## Which biaxial strain in the (0001) plane gives the target mean nearest-neighbour distance in Zr2HfPb3O9 (P3m1)

Which biaxial strain in the (0001) plane gives Zr2HfPb3O9 (P3m1) a mean nearest-neighbour distance of 2.124 Å, within 0.001 Å? This is found by calculation, with LAK in VASP. Calculations are limited to -1.5, 0, +1.5 and +3 %.

Starting at +1.5 %, the value comes out at 2.133 Å. 0 % is tried next because the value so far is too high and stretching a crystal usually moves its atoms apart. The result is 2.125 Å. This is close enough, and the search ends.